**Locating the biaxial strain in the (10-10) plane at which ZnSe (wurtzite) attains a prescribed density**

Calculations with PET-OMAD-S in UPET 0.3.1 are used to determine the biaxial strain in the (10-10) plane at which ZnSe (wurtzite) attains a density of 5.271 g/cm³, to within 0.020 g/cm³. The calculations, however, can be carried out only at the settings -2.4, -1.2, 0, +1.2 and +2.4 %, and the answer must therefore be sought among these values.

At 0 %, the starting point, the result is 5.357 g/cm³.

It is known that stretching a crystal usually lowers its density. With the current value too high, this fixes the side on which the search must continue, and the run with +1.2 % returned 5.281 g/cm³.

With this value inside the tolerance, the search comes to an end.